The task is to locate the biaxial strain in the (001) plane at which CrWN2 (Pmm2) reaches a volume per atom of 9.05 Å³, with a tolerance of 0.02 Å³. Calculations were done with PBEsol in Quantum ESPRESSO 7.5. Runs are available only at -1.6, -0.8, 0, +0.8 and +1.6 %.

Run 1 was made at -0.8 % and gave 8.94 Å³.

Current result: too low. It is known that stretching a crystal usually gives it more volume. That points to 0 %, which gives 9.04 Å³. Since this is within tolerance, the search ends after two runs.